The task is to find, among 11 sheets that contain chlorine, a crystal whose ionisation energy is 7.8 eV within 0.1 eV. The calculations use PBE in Quantum ESPRESSO 7.5. They are done one candidate at a time.

Earlier calculations give the band gap of each candidate. The table lists these values.

```
candidate	band gap (eV)
FeCl3	0.785
MnCl2	1.840
ZnGeCl6	2.548
LiInCl4	3.426
Zn3Si2GeCl18	2.404
YCl3	5.127
HgSnCl4	1.869
Al2NCl	2.481
MgBeCl4	5.874
LiAlCl4	4.575
CdSiCl6	3.743
```

For sheets that contain chlorine, band gap and ionisation energy tend to rise together. A larger band gap mostly means a higher ionisation energy. This trend steers the search.

First candidate: LiInCl4, with an ionisation energy of 8.0 eV. The last result is too high. So the next candidate has a smaller band gap: Al2NCl, at 2.481 eV. It gives 5.4 eV. Below the target, so we move to a larger band gap. ZnGeCl6 (2.548 eV) yields 7.8 eV. This is the crystal we were looking for. Its result matches the target, 7.8 eV.